There are 8 crystals of space group Fmm2 that contain silicon to choose from. We look for one with a Sommerfeld coefficient of 2.1 mJ/(K²·mol of atoms), within 0.1 mJ/(K²·mol of atoms). The Sommerfeld coefficient is calculated with PBEsol+DMFT in w2dynamics, one candidate at a time. The crystal structures were relaxed beforehand with r2SCAN. DMFT describes the paramagnet at 600 K. The table below lists the quasiparticle mass enhancement of each candidate from earlier calculations.

```
candidate,mass enhancement
ZrTa2MoSi2,1.050
TiTa3Si2,1.043
ZrTa2NbSi2,1.031
Ti3MoSi2,1.160
Ta3NbSi2,1.026
Zr3MoSi2,1.043
Ta3MoSi2,1.041
V3MoSi2,1.295
```

For crystals of space group Fmm2 that contain silicon, earlier results link two properties. A larger quasiparticle mass enhancement mostly comes with a larger Sommerfeld coefficient. We pick candidates with this in mind.

1. First comes TiTa3Si2. The calculated Sommerfeld coefficient is 1.6 mJ/(K²·mol of atoms).
2. We are below the target. Next is ZrTa2MoSi2, with a larger quasiparticle mass enhancement of 1.050. Its result is 1.3 mJ/(K²·mol of atoms).
3. With ZrTa2MoSi2, the result moved in the wrong direction. The rule of thumb failed here. Other factors besides the quasiparticle mass enhancement must matter. The search goes on. We are below the target. Next is Ti3MoSi2, with a larger quasiparticle mass enhancement of 1.160. Its result is 2.1 mJ/(K²·mol of atoms).

This is the crystal we were looking for. The search stops here.